## Search over biaxial strain in the (001) plane for a target mean nearest-neighbour distance in SrMn7O12 (Im-3)

Using PBEsol in VASP 6.6.1, we searched for the biaxial strain in the (001) plane that brings the mean nearest-neighbour distance of SrMn7O12 (Im-3) to 1.950 Å, with a tolerance of 0.001 Å. Only the settings -3, -2, -1 and 0 % were available for runs, and no values between them have been computed.

Our starting point was 0 %, where the calculation gave 1.965 Å. Since stretching a crystal usually moves its atoms apart, and the value found so far was too high, the search shifted to -1 %, where the result was 1.958 Å.

A linear estimate from the latest two points places the target at roughly -2.1 %, and the run at the nearest setting, -2 %, returned 1.950 Å. Since this is within the tolerance, the search was complete.